Reaching a set lattice parameter a in Te (Pm-3m) by varying the pressure

I looked for the pressure at which the lattice parameter a of Te (Pm-3m) hits 3.1291 Å (tolerance 0.0050 Å), using MACE-MPA-0 in MACE. Runs are only available at 0, 1.5, 3 and 4.5 GPa.

Starting at 0 GPa: 3.1951 Å.
Pressure usually shortens the lattice parameters. With the current value too high, that points to 1.5 GPa, and the run there gives 3.1588 Å.
A linear estimate from the last two runs points to about 2.7 GPa, so I ran the nearest setting, 3 GPa: 3.1270 Å.
That meets the target of 3.1291 Å within the tolerance, so no further runs are needed.